Among 8 crystals of space group P-42m that contain nitrogen, we look for a band gap of 1.9 eV, within 0.1 eV. Calculations with PBE in FLEUR MaX-R8.1 test the candidates one after another. Structure relaxation was done separately, with PBEsol. We already have the mean atomic mass for all candidates:

```
candidate  mean atomic mass (u)
YAl2GaN4                   33.6
Al2GaInN4                  36.8
ScGaB2N4                   24.0
ScAl2GaN4                  28.1
YAl2InN4                   39.2
Y2ScAlN4                   38.2
YAlGa2N4                   38.9
ScAlGa2N4                  33.4
```

The choice is guided by earlier results. In crystals of space group P-42m that contain nitrogen, a higher mean atomic mass mostly comes with a smaller band gap.

1. We start with YAlGa2N4. The result is 1.5 eV.
2. Too low. We move to a lower mean atomic mass and pick Al2GaInN4 (36.8 u). The result is 1.9 eV.

It meets the tolerance. This crystal is the answer, found after two runs.